### Screening crystals that contain fluorine for a prescribed Fermi velocity

Among 10 crystals that contain fluorine, one is to be found whose Fermi velocity equals 5.737 ×10⁵ m/s within a tolerance of 0.200 ×10⁵ m/s. The candidates are calculated one after another, with PBEsol in VASP. The mean nearest-neighbour distance of each candidate is known from earlier calculations and is listed in the table below.

| candidate | structure | mean nearest-neighbour distance (Å) |
|---|---|---|
| SnPF | P-6m2 | 2.5791 |
| Ni2NF | R3m | 1.8276 |
| CuF | rock salt | 2.2396 |
| TaTeF2 | P4/mmm | 2.1858 |
| CoF3 | ReO3 type | 1.8707 |
| In2F | CdI2 type | 2.6493 |
| Cu2PF | R-3m | 2.3218 |
| TaSF2 | P4/mmm | 2.1021 |
| NbTeF2 | P4/mmm | 2.1884 |
| HfF2 | I4/mmm | 2.2816 |

Earlier results for crystals that contain fluorine show that those with a larger mean nearest-neighbour distance mostly have a higher Fermi velocity. This is used to guide the choice of the next candidate.

The first candidate is TaTeF2, and its Fermi velocity is found to be 4.980 ×10⁵ m/s.

As the result is too low, CuF is taken next, its mean nearest-neighbour distance of 2.2396 Å being larger. The calculation gives 1.575 ×10⁵ m/s.

Against expectation, CuF has taken the search further from the target. Thus the mean nearest-neighbour distance alone does not decide the outcome, and further candidates must be tried. Since the result falls short of the target, the next candidate should have a larger mean nearest-neighbour distance. SnPF is chosen (2.5791 Å), and 7.835 ×10⁵ m/s is obtained.

A value above the target calls for a crystal with a smaller mean nearest-neighbour distance. The choice falls on Cu2PF (2.3218 Å), which yields 5.863 ×10⁵ m/s.

This crystal is therefore the one sought, and the search is ended.